A minimum direct gap of 2.6 eV, within 0.1 eV, is to be found among 13 crystals of space group Pmn2_1. Calculations with r2SCAN in VASP 6.6.1 are carried out for one candidate at a time.

Values of the mean nearest-neighbour distance are available from earlier calculations for all candidates and are summarised in the following table.

```
candidate,mean nearest-neighbour distance (Å)
Al2SbAs,2.51
ZrGeO4,1.94
Mg2GaAgSe4,2.48
MgCu2SiSe4,2.36
AlBAs2,2.17
LaLu2AlO6,1.99
AlBP2,2.07
TaNbO5,1.88
YTi2AgO6,1.99
GaAlP2,2.36
ZrSiO4,1.86
Ga2AsP,2.38
Cu3AsS4,2.25
```

Earlier results for crystals of space group Pmn2_1 show that those with a larger mean nearest-neighbour distance mostly have a smaller minimum direct gap. This is used to guide the choice of candidates.

The first candidate is Cu3AsS4, for which a minimum direct gap of 0.2 eV is obtained. The value is too low. The next candidate is therefore ZrSiO4, whose mean nearest-neighbour distance is smaller, at 1.86 Å, and for which 3.1 eV is obtained. A straight line through the last two points meets the target at a mean nearest-neighbour distance of about 1.93 Å. The candidate nearest to this among those left is ZrGeO4 (1.94 Å), which gives 2.6 eV. This crystal meets the target of 2.6 eV within the tolerance and is thus the one that was sought. The search required three runs.